To establish the biaxial strain in the (010) plane that gives TaVO5 (Pmn2_1) a volume per atom of 12.846 Å³, within 0.020 Å³, a series of PET-OMAD-S+D3(BJ) calculations is run in UPET 0.3.1. Calculations are available only at -0.8, 0, +0.8 and +1.6 %.

Initially, a run is made at +1.6 %. It returns 12.954 Å³.

Because stretching a crystal usually gives it more volume, a value that is too high points to 0 % as the next setting. This run gives 12.721 Å³.

A straight line through the last two runs reaches the target at about +0.86 %. The nearest available setting lies at +0.8 %, where the result is 12.834 Å³.

This satisfies the tolerance. The search therefore ends, having required three runs in total.